Calculations with PBE in GPAW 26.7.0 were used to determine at which share of Ge replaced by Si the lattice parameter b of Ge (Cmcm) came to 6.9788 Å, within 0.0200 Å. Runs could be performed only at 0, 25, 50, 87.5 and 100 %.

A first run was made at 0 % and gave 7.0270 Å. At the outermost setting the value was too high. This left the settings on one side only, and of these 25 % was taken next. It gave 6.9303 Å. For 0 % and 25 %, two neighbouring settings, the results enclosed the target of 6.9788 Å without either coming within the tolerance. I therefore recorded 0 % as the closest, with 7.0270 Å. Along a straight line between the two results, the target was reached at about 12 %.